I looked for the strain along [010] under uniaxial stress at which HfTi2SiO8 (Pm) has an effective hole mass of 1.83 mₑ, allowing 0.01 mₑ either way, and used r2SCAN in VASP for every run. The settings are limited to -1.5, 0, +1.5 and +3 %, so any run has to use one of them.

The search began at −1.5 %, with a result of 1.94 mₑ.

Starting from the extreme setting gave a result above the target, so there was only one direction left to go. I moved to +1.5 %, and the result was 1.77 mₑ.

Following a straight line through the last two runs leads to about +0.4 %. The nearest available setting, 0 %, gave 1.83 mₑ.

Since this lies within the tolerance, no further runs were needed. The search took three runs in total.